**Target density within a group of crystals that contain nitrogen**

This entry searches 9 crystals that contain nitrogen for one with a density of 11.133 g/cm³, within 0.200 g/cm³. Candidates are calculated one by one with PET-OMat-S in UPET 0.3.1. Known mean atomic mass for each candidate:

| candidate | structure | mean atomic mass (u) |
|---|---|---|
| Mg2SbN3 | Cmc2_1 | 35.40 |
| CaLiN | Pnma | 20.34 |
| ZrTiW2N4 | Pmm2 | 70.35 |
| MgZnIN | R3m | 57.65 |
| B5As2N3 | Imm2 | 24.59 |
| InAlN2 | Cmmm | 42.45 |
| TiNbN2 | P3m1 | 42.20 |
| Hf2Ti3CN4 | C2/m | 56.86 |
| AlGa2In3N6 | P31m | 49.58 |

In earlier data on crystals that contain nitrogen, candidates whose mean atomic mass is higher mostly also have a density that is higher. The next pick relies on this. First candidate: InAlN2, with 6.524 g/cm³. That is too low. So the next candidate has a higher mean atomic mass: ZrTiW2N4, with 70.35 u. It gives 11.085 g/cm³. This is the one that was looked for, with the target of 11.133 g/cm³ met.